The question here is at which pressure the lattice parameter a of AlGaO3 (R3c) reaches 4.909 Å, within 0.003 Å. Calculations with MACE-MPA-0 in MACE 0.3.16 are used to answer it. Calculations are available only at the following settings: 0, 2.5, 5 and 10 GPa.

Starting at 0 GPa, the result is 4.925 Å. With the result too high, we can rely on a simple physical fact: pressure usually shortens the lattice parameters. The setting that this suggests next is 5 GPa, and it gives 4.893 Å.

A linear estimate from the last two points puts the target near 2.5 GPa, so we run at 2.5 GPa, the closest setting, and obtain 4.908 Å. Since this agrees with 4.909 Å within the tolerance, the search is complete after three runs.